### Target minimum direct gap for PbSe (rock salt): a scan over pressure

This search looks for the pressure that brings the minimum direct gap of PbSe (rock salt) to 0.50 eV. A deviation of up to 0.01 eV is accepted. All runs use G0W0@PBE in VASP. The geometries used here come from an earlier relaxation with PBEsol. Only the settings 0, 0.5, 1 and 1.5 GPa were available for the runs.

Run one is at 0.5 GPa, with a result of 0.57 eV. The value is too high. A single run cannot show the trend, so we also run at 1 GPa. That gives 0.54 eV. By a linear estimate, the target lies at roughly 1.67 GPa. The run is made at 1.5 GPa, the nearest available setting. It returns 0.50 eV. The tolerance is met, and the search stops after three runs.

The runs described above are summarised here in the order in which they were performed.

| pressure (GPa) | minimum direct gap (eV) |
|---|---|
| 0.5 | 0.57 |
| 1 | 0.54 |
| 1.5 | 0.50 |